### Target mean nearest-neighbour distance of CuBSe2 (I-42d): search over biaxial strain in the (001) plane

For CuBSe2 (I-42d), the biaxial strain in the (001) plane is varied until the mean nearest-neighbour distance is 2.1489 Å within 0.0005 Å. All runs use PBEsol in the unnamed plane-wave code. Runs are possible only at the following settings: 0, +0.5, +1 and +1.5 %.

The search starts at +1 %, with a result of 2.1550 Å. The current value is too high. It is known that stretching a crystal usually moves its atoms apart. The next setting is therefore 0 %, giving 2.1488 Å. This meets the target within the tolerance. The search ends after two runs. An interpolation between runs gives about +0.016 % for exactly 2.1489 Å.